The question for Ga2TeSe (single layer) is at which strain along a shortest lattice vector under uniaxial stress its minimum direct gap reaches 1.901 eV, within 0.010 eV. We answer it with HSE06 calculations in VASP. The crystal structures were relaxed beforehand with PBE, a different method from the one used for these values. We can run the calculation at 0, +1.5, +3 and +4.5 %, but not at settings between these values.

The first run, at +4.5 %, gives 1.752 eV. The first run already used the setting at the end of the range, and its value came out too low. Only settings on one side remain, so the next run used +3 %, which gave 1.825 eV. Taking a straight line through the last two runs, we expect the target near +1.4 %. The run at +1.5 %, the nearest setting available, gives 1.903 eV. This lies close enough to the target value of 1.901 eV, so no further runs are needed.